**Searching among crystals of space group Pm-3m for a chosen volume per atom**

Among 12 crystals of space group Pm-3m, I looked for one with a volume per atom of 34.6 Å³ within 1.0 Å³, calculating the volume per atom with PBE in VASP for one candidate at a time. The mean atomic mass of each candidate is already known and is listed in the table below.

```
candidate	mean atomic mass (u)
Co3NiSi8	38
La4H	111
Mg3TlF	59
Zn6Bi	86
Y4N	74
Sr3CuOs	103
RbLi3Rh	42
WSe4	100
YB7	21
BePd3B	68
Zn2Ge3	70
Sr3NbZn	84
```

For crystals of space group Pm-3m, previous results indicate that the volume per atom is mostly larger when the mean atomic mass is higher. This guided my selection. The first candidate was La4H, for which I obtained a volume per atom of 42.7 Å³. With the result too high, I selected Zn6Bi, which has a lower mean atomic mass of 86 u. It yielded 30.4 Å³. A linear estimate from the last two results places the target near a mean atomic mass of 95 u. The nearest remaining candidate is WSe4, with 100 u, which gave 23.6 Å³. The calculation for WSe4 departs from the rule of thumb, moving away from the target. Other factors besides the mean atomic mass evidently play a role. I proceeded with the search. Since the result is below the target, the next candidate was Sr3CuOs, with a higher mean atomic mass of 103 u. This gave 35.1 Å³. The crystal thus meets the criterion, and the search was complete after four runs.